The task is to find which of 9 crystals that contain manganese has a net spin moment per atom of 0.912 μB, to within 0.050 μB. We work through the candidates one by one. The calculations use vdW-DF2 in SIESTA. The crystal structures were relaxed with PBE before these calculations. The table below lists the density of states near the Fermi level of each candidate. These values come from earlier calculations.

| candidate | structure | DOS within 0.2 eV of the Fermi level (states/eV per atom) |
|---|---|---|
| Mn2NiAg | P4/mmm | 0.662 |
| CaMn2Ge2 | I4/mmm | 0.530 |
| MnFe3Co2 | P-3m1 | 0.868 |
| CaMn2Ga2 | I4/mmm | 0.834 |
| MnAlGe | P4/nmm | 0.514 |
| Mn2NiAu | P4/mmm | 0.692 |
| Mn2CdNi | P4/mmm | 0.770 |
| CaMn2Pb2 | I4/mmm | 0.823 |
| NaLiMn2S4 | Pmm2 | 0.423 |

Among crystals that contain manganese, a higher density of states near the Fermi level mostly goes with a larger net spin moment per atom. This is known from earlier results. It guided my choice.

First we calculate Mn2CdNi. It gives 2.008 μB.

This is too high. So we pick a crystal with a lower density of states near the Fermi level: MnAlGe, with 0.514 states/eV per atom. It gives 0.659 μB.

A straight line through the last two results puts the target at a density of states near the Fermi level of about 0.562 states/eV per atom. Of the crystals left, CaMn2Ge2 comes closest, at 0.530 states/eV per atom. It gives 0.886 μB.

This is within the tolerance. So this crystal is the one, found after three runs.